## Search over biaxial strain in the (0001) plane for a target in-plane stress in Zr2CdHgS6 (R32)

Calculations with PET-OMAD-S in UPET 0.3.1 were used to determine at which biaxial strain in the (0001) plane the in-plane stress of Zr2CdHgS6 (R32) comes to -1.0 GPa, within 0.2 GPa. Runs are available at -1.6, -0.8, +0.8 and +1.6 % and at no other settings, which means the setting in question can only be one of these.

The search begins at +0.8 %, where the result is 1.0 GPa. It is known that more stretching needs more tensile stress. With the current value too high, this pointed the search toward -1.6 %, and the run there gave -2.1 GPa. A linear estimate from the last two results places the target near -0.75 %. The closest setting available is -0.8 %, where the value is -1.1 GPa. That is close enough to -1.0 GPa to fall within the tolerance, and no further runs were needed.